# Finding a crystal with a set maximum zone-centre phonon frequency without LO shift among crystals of space group P4/mmm

One of 8 crystals of space group P4/mmm is wanted whose maximum zone-centre phonon frequency without LO shift is 709.65 cm⁻¹ within 9.00 cm⁻¹. The maximum zone-centre phonon frequency without LO shift comes from LDA runs in CP2K 2026.2, one crystal per run. The table gives the known mean atomic mass of every candidate.

<table>
<tr><th>candidate</th><th>mean atomic mass (u)</th></tr>
<tr><td>TiVSi2</td><td>38.74</td></tr>
<tr><td>Ca6GeSnO2</td><td>46.38</td></tr>
<tr><td>NiAg3</td><td>95.58</td></tr>
<tr><td>TiVB2</td><td>30.11</td></tr>
<tr><td>NiCu</td><td>61.12</td></tr>
<tr><td>Al2SbAs</td><td>62.66</td></tr>
<tr><td>GeSnS2</td><td>63.86</td></tr>
<tr><td>GaInSbN</td><td>80.08</td></tr>
</table>

The mean atomic mass serves as a guide here, since earlier results for crystals of space group P4/mmm show that a higher mean atomic mass mostly comes with a lower maximum zone-centre phonon frequency without LO shift.

The calculation for Ca6GeSnO2, the first candidate, yields 384.59 cm⁻¹.

The result is below the target. We move to a lower mean atomic mass and take TiVB2 (30.11 u), which gives 704.93 cm⁻¹.

It meets the target 709.65 cm⁻¹, and the search ends with this crystal.